We want the biaxial strain in the (001) plane at which YSc2InN4 (P4/mmm) has a density of 5.79 g/cm³, to within 0.01 g/cm³, and we find it with LDA calculations in SIESTA 5.4.2. The choice is limited to the settings that can actually be calculated, namely -1, 0, +1 and +2 %.

The first run, at 0 %, gives 5.96 g/cm³. With the current value too high, we can use a simple physical fact. Stretching a crystal usually lowers its density. Following this, the search moves to +1 % and obtains 5.88 g/cm³.

Drawing a straight line through the last two results puts the target near +2.1 %. We take +2 %, the closest setting on offer, and get 5.79 g/cm³. With 5.79 g/cm³ at +2 %, the target is met after three runs.